We look for the biaxial strain in the (0001) plane at which the electronic permittivity of LiNbO2 (P6_3/mmc) reaches 8.70, within 0.01, using PBE in VASP 6.6.1. Only the settings -0.5, 0, +0.5 and +1 % are available for runs.

The first run, at 0 %, gives 8.63.

The value is below the target. With only one point, the direction is unclear, so we try +1 % and get 8.78.

From a straight line through the two latest results, the target should lie near +0.47 %. The closest setting, +0.5 %, gives 8.70.

Since this falls within the tolerance, no further run is needed.